The question was at which pressure the mean nearest-neighbour distance of ZrHfCN (P4/mmm) would come to 2.306 Å, with a tolerance of 0.001 Å. Calculations with PBE in CP2K were used to answer it. The available settings were 0, 1.5, 3 and 4.5 GPa, and no runs were made at other values.

Starting at 3 GPa, the calculation returned 2.302 Å. Because pressure usually brings the atoms closer together, a value that was too low pointed towards 0 GPa. The run at 0 GPa gave 2.311 Å. A linear estimate from the last two runs put the target at about 1.7 GPa, so we ran at 1.5 GPa, the closest setting available. It gave 2.306 Å. The value fell within the tolerance around the target of 2.306 Å, which ended the search.